**Selecting from crystals that contain aluminium by band gap**

The question is which of 15 crystals that contain aluminium reaches a band gap of 1.336 eV, with a tolerance of 0.200 eV. Candidates are calculated individually with WC in FLEUR. Before the present calculations, each structure was relaxed with PBE.

Each candidate's mean atomic mass is known beforehand and is given in the table below.

| candidate | structure | mean atomic mass (u) |
|---|---|---|
| AlGa3Sb3P | P3m1 | 79 |
| YAlO3 | R32 | 33 |
| AlRu | CsCl type | 64 |
| AlNi2Cu3 | Pm | 56 |
| ZnAl2 | P-3m1 | 40 |
| ScAl2GaN4 | P4mm | 28 |
| HfTiAlCuO6 | R3 | 41 |
| AlIn3Sb4 | P-43m | 107 |
| AlPd3 | Cu3Au type | 87 |
| Al4SbAs2P | Amm2 | 51 |
| ScAlInN3 | Cm | 38 |
| ScAlO3 | R3c | 24 |
| Al3As2P | Imm2 | 44 |
| AlGaBN3 | P3m1 | 25 |
| TiAl2Pt | Heusler | 74 |

The candidates are crystals that contain aluminium. For such crystals that contain aluminium, earlier results link a higher mean atomic mass with a smaller band gap in most cases. The choice relies on this link.

1. The search starts with AlNi2Cu3, which gives 0.000 eV.
2. Since the value is below the target, a crystal with a lower mean atomic mass is chosen next. This is YAlO3 (33 u), which gives 4.036 eV.
3. Joining the two most recent results by a straight line indicates a mean atomic mass of about 48 u. Among those left, Al4SbAs2P (51 u) lies nearest and gives 0.603 eV.
4. On a linear estimate, the target corresponds to a mean atomic mass of about 47 u. Among the candidates not yet tried, Al3As2P is closest with 44 u. Its result is 1.354 eV.

The result matches the target of 1.336 eV within the tolerance, so this crystal is the one sought.